Which of 13 films with (001) faces has an electron affinity of 1.056 eV, within 0.100 eV? To answer this, the electron affinity of one candidate after another is calculated with PBE in Quantum ESPRESSO 7.5. The crystal structures used here had been relaxed beforehand with PBEsol. Earlier calculations provide the band gap for every candidate. These values are collected in the following table.

```
candidate,crystal structure,film,band gap (eV)
TiGeO4(001),P-42_1m,17.6 Å,1.567
LuN(001),rock salt,7.0 Å,0.368
MgO(001),rock salt,4.2 Å,3.400
Sn3S2O4(001),–,"8 Å, S at the surface",0.865
Ge(001),diamond,"8.5 Å, H-capped",1.220
Al2SiO5(001),Cmcm,13.6 Å,4.982
In3Tl2I5(001),–,"12 Å, Tl at the surface",1.538
Sr4H7Br(001),–,"14 Å, Br at the surface",3.280
ZrO2(001),P2_1/c,5.2 Å,3.985
ZrSiO4(001),–,"8 Å, O at the surface",4.173
BaH2(001),Pnma,15.5 Å,2.659
CsCl(001),rock salt,6.9 Å,4.698
PdTe2(001),Pa-3,6.6 Å,0.208
```

The search is guided by a trend seen in earlier results for films with (001) faces, where a larger band gap mostly comes with a smaller electron affinity.

The first candidate is TiGeO4(001), and its electron affinity comes out as 4.159 eV.

As the result exceeds the target, we turn to a crystal with a larger band gap, namely CsCl(001) (4.698 eV), which yields 1.075 eV.

This is the crystal the search was looking for, so no further candidates need to be checked.